We want to find the biaxial strain in the (111) plane at which Na2Se (antifluorite) has a minimum direct gap of 3.478 eV, give or take 0.005 eV. To get there we run G0W0@PBE calculations in ABINIT. We took the structures as relaxed with PBEsol and did not relax them again. The settings we can run are -0.5, 0, +0.5 and +1 %, and those are the only ones available to us.

At -0.5 %, our first calculation comes out at 3.575 eV. Starting at the edge of the available settings gave a value above what we want. Nothing lies past that edge, so the search can only continue inward, with +0.5 %. That run gives 3.519 eV. A straight line through the two most recent points crosses the target at about +1.23 %. Running at the nearest setting, +1 %, gives 3.477 eV. That falls within the tolerance, so we are done.